This section searches for the strain along [11-20] under uniaxial stress that brings the density of CdBr2 (R-3m) to 5.183 g/cm³, to within 0.004 g/cm³, using r2SCAN+D3(BJ) calculations in VASP 6.6.1. Runs are possible at 0, +1.5, +3 and +4.5 %, and not at any setting in between.

The first run, at 0 %, gives 5.210 g/cm³. Here the value is too high, and stretching a crystal usually lowers its density. This points to +3 % as the next setting, which yields 5.154 g/cm³. A linear estimate from the last two results places the target near +1.4 %, so the next run is at +1.5 %, the closest setting. It gives 5.182 g/cm³. This meets the target of 5.183 g/cm³ within the tolerance, and no further runs are needed.